We search for the biaxial strain in the (001) plane that brings the in-plane stress of SiSn2Pb (Pmm2) to 0.4 GPa within 0.1 GPa, using PBE in GPAW 26.7.0. The setup permits calculations at -1.5, -0.75, +0.75 and +1.5 % and at no other settings.

We start at -0.75 % and obtain -0.5 GPa.

The current result is too low, and more stretching needs more tensile stress. The search therefore tries +0.75 % next and obtains 0.4 GPa.

That result meets the tolerance, and the search ends after two runs.